The search covers 11 crystals that contain calcium and seeks a maximum zone-centre phonon frequency without LO shift of 657 cm⁻¹, within 20 cm⁻¹. Each step is one SevenNet-l3i5 calculation in SevenNet.

Earlier calculations give the volume per atom of each candidate:

```
candidate   structure  volume per atom (Å³)
CaPd2AsP         P4mm                 18.37
CaZn2O3            C2                 13.98
CaMg2HgTe4        R3m                 29.17
BaCaSn2O6      P4/mmm                 14.06
Ca2TiSnO6        Amm2                 12.95
BaCaAs         I4/mmm                 33.41
SrCa2As2        P-3m1                 31.17
CaCuTeO          Pmmm                 22.46
BaCaNb2O6        Amm2                 13.90
Ca2OF2           Cmmm                 14.77
CaSc2HfO6          R3                 12.75
```

In earlier results for crystals that contain calcium, volumes per atom and maximum zone-centre phonon frequencies without LO shift mostly move in opposite directions. A larger volume per atom thus suggests a lower maximum zone-centre phonon frequency without LO shift.

The first candidate is Ca2TiSnO6. Its maximum zone-centre phonon frequency without LO shift comes out as 763 cm⁻¹. Too high, so next a crystal with a larger volume per atom: CaPd2AsP, at 18.37 Å³. It gives 329 cm⁻¹. A linear estimate puts the target at a volume per atom of about 14.27 Å³. BaCaSn2O6, at 14.06 Å³, is the nearest remaining candidate and gives 752 cm⁻¹. The last two results give a linear estimate of about 15.03 Å³ for the volume per atom. Among the rest, Ca2OF2 (14.77 Å³) is nearest. It gives 556 cm⁻¹. After four runs, the search ends without a match. The results so far and the rule that guided the search put the wanted volume per atom between 14.06 Å³ and 14.77 Å³, but no untried candidate falls in that range. The closest result was that of BaCaSn2O6, at 752 cm⁻¹.